Our question concerns Mg2AlAgSe4 (I-42m): which biaxial strain in the (001) plane yields a mean nearest-neighbour distance of 2.4573 Å within 0.0006 Å? We proceed by running LDA calculations in CP2K 2026.2. Calculations are available only at 0, +0.8, +1.6 and +2.4 %, so the answer has to be one of these settings.

The search opens with a run at +1.6 %, which gives 2.4606 Å. +0.8 % is the next choice: the value is too high, and stretching a crystal usually moves its atoms apart. It yields 2.4570 Å. That is close enough to 2.4573 Å, and the search stops after two runs.